This search looks for the biaxial strain in the (11-20) plane at which the volume per atom of MoS2 (P6_3/mmc) comes to 18.083 Å³, within 0.040 Å³. Each run uses PET-OMat-S+D3(BJ) in UPET. Only the values -1, 0, +1 and +2 % can be sampled in the calculations.

The search begins at 0 %, which gives 17.482 Å³.

The value so far is too low. We know that stretching a crystal usually gives it more volume. The next run therefore used +1 %. It gave 17.783 Å³.

The last two runs, joined by a straight line, point to about +2.0 %. At +2 %, the nearest available setting, the result is 18.088 Å³.

The result is within the tolerance, so the search stops. In total we made three runs.